Which of 12 gallium-doped crystals that contain nitrogen has a change in volume per atom of 0.48 %, within 0.10 %? The change in volume per atom is calculated for one candidate at a time with PBEsol in the unnamed code. Earlier calculations provide the distance to the site's neighbours for every candidate, as shown below.

```
candidate   crystal structure                      defect  mean distance to neighbours (Å)
MnSiN2                 Pna2_1  Ga-doped, cell of 32 atoms                           1.9172
Zn3N2                    Ia-3  Ga-doped, cell of 40 atoms                           1.9947
WN                   wurtzite  Ga-doped, cell of 36 atoms                           2.0605
YScIn2N4                 R-3m  Ga-doped, cell of 32 atoms                           2.2344
Sc3InN                  Pm-3m  Ga-doped, cell of 35 atoms                           3.0839
CuPN2                   I-42d  Ga-doped, cell of 32 atoms                           1.8931
NbN                 NiAs type  Ga-doped, cell of 48 atoms                           2.2563
SiGeN2O                  P2_1  Ga-doped, cell of 30 atoms                           1.8732
SiGe3Sn2N8                 Cm  Ga-doped, cell of 28 atoms                           2.0619
Ti2InN               P6_3/mmc  Ga-doped, cell of 32 atoms                           2.9701
Ti2AlN               P6_3/mmc  Ga-doped, cell of 32 atoms                           2.8820
Mg2InSbN4              Pmn2_1  Ga-doped, cell of 64 atoms                           1.9785
```

For gallium-doped crystals that contain nitrogen, earlier results indicate that the change in volume per atom mostly falls as the distance to the site's neighbours rises: a larger distance to the site's neighbours usually means a smaller change in volume per atom. This informs the selection.

1. The first calculation, of Ga-doped CuPN2, yields 2.41 %.
2. The value is too high. Ga-doped Ti2AlN is calculated next, because its distance to the site's neighbours of 2.8820 Å is larger. The result is -0.20 %.
3. Since the value is too low, Ga-doped NbN follows, with its smaller distance to the site's neighbours of 2.2563 Å. The result is 0.06 %.
4. To raise the result, Ga-doped SiGe3Sn2N8, with a smaller distance to the site's neighbours of 2.0619 Å, is calculated next: 0.41 %.

This crystal is therefore the one sought, and the search ends.